The target is a density of 9.43 g/cm³ for In2CuAg9Sn4 (Cm), within 0.01 g/cm³. The setting to vary is the strain along [100] under uniaxial stress. Each run uses PBEsol in VASP. Only the following settings can be computed: 0, +1, +2 and +3 %.

At 0 %, the first run yields 9.52 g/cm³. The value so far is too high. We know that stretching a crystal usually lowers its density. The next setting is therefore +1 %. It gives 9.49 g/cm³.

From the last two runs, a straight line gives about +3.0 %. We take +3 %, the nearest setting. It returns 9.44 g/cm³. This is within the tolerance. The search ends.

Below is the complete list of runs, in the order in which they were done.

```
strain (%)  density (g/cm³)
0                      9.52
1                      9.49
3                      9.44
```